# Target effective hole mass in crystals of space group P3m1

Among 15 crystals of space group P3m1, one with an effective hole mass of 0.379 mₑ, within 0.020 mₑ, is sought. The effective hole mass is obtained with mBJ in VASP 6.6.1, one candidate per run. The crystal structures were relaxed with PBE before these calculations.

The band gap of each candidate is known from earlier calculations and is listed below.

| candidate | band gap (eV) |
|---|---|
| ZnHgS2 | 1.59 |
| Zn2Cd5HgSe8 | 1.28 |
| YScN2 | 2.22 |
| HgPbSe2 | 1.02 |
| Mg2HgAsP | 0.36 |
| AlBAsN | 1.13 |
| Al7GaN8 | 4.38 |
| Mg2ZnAsP | 1.32 |
| ZnCdTe2 | 1.81 |
| ZnCdHgSe3 | 1.05 |
| ZnBeTeSe | 2.03 |
| ZnHgTeSe | 0.66 |
| Zn6Hg2SeS7 | 1.96 |
| AlBPN | 2.26 |
| MgZnSe2 | 2.99 |

To steer the search, the trend from earlier results for crystals of space group P3m1 is used. Where the band gap is larger, the effective hole mass is mostly larger as well.

The first calculation, for ZnHgTeSe, yields an effective hole mass of 0.232 mₑ.

The value falls short of the target, so the search moves to a larger band gap. Mg2ZnAsP, at 1.32 eV, gives 0.278 mₑ.

Fitting a straight line to the last two points gives a target band gap near 2.77 eV. MgZnSe2, with 2.99 eV, is the nearest candidate left and gives 0.596 mₑ.

Joining the two most recent results by a straight line indicates a band gap of about 1.85 eV. Among those left, ZnCdTe2 (1.81 eV) lies nearest and gives 0.373 mₑ.

This is within the tolerance. The search ends after four runs with this crystal.